Strain along [11-20] under uniaxial stress that gives GaP (wurtzite) the wanted band gap

The workflow varies the strain along [11-20] under uniaxial stress for GaP (wurtzite). It stops when the calculated band gap is within 0.01 eV of 2.43 eV. All runs use PBE0@PBE in GPAW. The calculations start from structures that had already been relaxed with PBE. Only the settings -1.2, 0, +1.2 and +2.4 % are available for runs.

The starting setting is +1.2 %. The calculated value there is 2.56 eV. The value is too high. One run is not enough to know which way to go. A second run at +2.4 % provides this. It gives 2.43 eV. The target of 2.43 eV is reached within the tolerance. The search stops after two runs.